# Which of the crystals of space group Amm2 that contain nitrogen reaches the wanted density?

We search 9 crystals of space group Amm2 that contain nitrogen for one with a density of 4.072 g/cm³, within 0.400 g/cm³, and calculate each candidate in turn with LDA in SIESTA 5.4.2. Below, each candidate comes with its known mean atomic mass.

| candidate | mean atomic mass (u) |
|---|---|
| SiPN3 | 20.2 |
| V3CN2 | 32.1 |
| CrW2CN2 | 76.6 |
| GePN3 | 29.1 |
| Al2GaInN4 | 36.8 |
| VW2CN2 | 76.4 |
| SnPN3 | 38.3 |
| Ta3CN2 | 97.1 |
| Nb3CN2 | 53.1 |

Earlier results for crystals of space group Amm2 that contain nitrogen suggest a rule of thumb. If the mean atomic mass is higher, the density is mostly higher as well, and this steers the search.

We begin with SnPN3 and obtain a density of 4.656 g/cm³.

Too high, so we pick V3CN2, with a lower mean atomic mass of 32.1 u, and get 5.860 g/cm³.

For V3CN2, the value goes the wrong way, which shows that the mean atomic mass is not all that counts. Since the value is too high, we try SiPN3, which has a lower mean atomic mass (20.2 u). It gives 3.127 g/cm³.

A straight line through the last two results puts the target at a mean atomic mass of about 24.3 u. Of the crystals left, GePN3 comes nearest, with 29.1 u. It gives 4.109 g/cm³.

This crystal meets the target of 4.072 g/cm³, so the search ends after four runs.